A search among crystals of space group C2/m for a given formation energy

The search covers 9 crystals of space group C2/m, with a target formation energy of -0.4908 eV/atom and a tolerance of 0.0400 eV/atom. The formation energy of one candidate at a time is calculated with PBEsol in CP2K.

The table lists the mean nearest-neighbour distance of the candidates, as obtained in earlier calculations.

| candidate | mean nearest-neighbour distance (Å) |
|---|---|
| K2BiSbTe4 | 3.2188 |
| Zr4ZnPt | 2.8673 |
| Sn2Pb3S5 | 2.9240 |
| Ti2Co3PtIr2 | 2.6083 |
| Sc2GaN3 | 2.1767 |
| Sc2InN3 | 2.2315 |
| Sc2AlN3 | 2.1332 |
| Zr6C5 | 2.2582 |
| W3Mo5 | 2.7201 |

As a guide, earlier data on crystals of space group C2/m show that the formation energy is mostly higher for those whose mean nearest-neighbour distance is larger. Candidate 1 is Sc2InN3, and the result is -1.3570 eV/atom. The value lies below the target, so Zr4ZnPt, whose mean nearest-neighbour distance is larger at 2.8673 Å, is calculated next. It gives -0.4751 eV/atom. This lies inside the tolerance, which identifies this crystal as the one sought.